Finding a wanted electron affinity among films that contain lithium

Which of 12 films that contain lithium has an electron affinity of 3.421 eV, within 0.100 eV? We calculate the electron affinity one candidate at a time with PBEsol in GPAW. Earlier calculations give the band gap of each candidate, listed below.

```
candidate	crystal structure	film	band gap (eV)
Li2Ga2SeS3(11-20)	–	8 Å, Se at the surface	1.892
Li4BrCl3(010)	C2/m	7.3 Å	4.818
Li3Sb(110)	Fm-3m	11.5 Å	0.873
Li2CdSiO4(100)	C2/m	19.2 Å	2.029
Li3Ag2I5(001)	–	15 Å, Ag at the surface	0.830
LiZn2AgP2(110)	–	8 Å, Ag at the surface	0.387
LiCl(001)	rock salt	10.2 Å	5.895
RbLiSe(100)	P4/nmm	20.5 Å	2.156
LiScTe4(001)	P2_1/c	10.4 Å	0.495
LiSbBr2F2(100)	Pmn2_1	3.9 Å	3.068
Li2LuBiS4(010)	C2/m	9.6 Å	1.124
LiGaTe2(11-20)	R3m	4.3 Å	2.181
```

Among films that contain lithium, a larger band gap has mostly gone with a smaller electron affinity in earlier results, which helps us decide what to try.

We start with LiZn2AgP2(110), whose electron affinity comes out as 4.066 eV. With the result above the target, the next choice is Li2LuBiS4(010), which has a larger band gap of 1.124 eV. Its result is 3.868 eV. The last two results, joined by a straight line, call for a band gap of about 2.788 eV. We take LiSbBr2F2(100), the nearest remaining match at 3.068 eV, and get 3.461 eV. That matches the target of 3.421 eV, so this is the crystal we were looking for, found after three runs.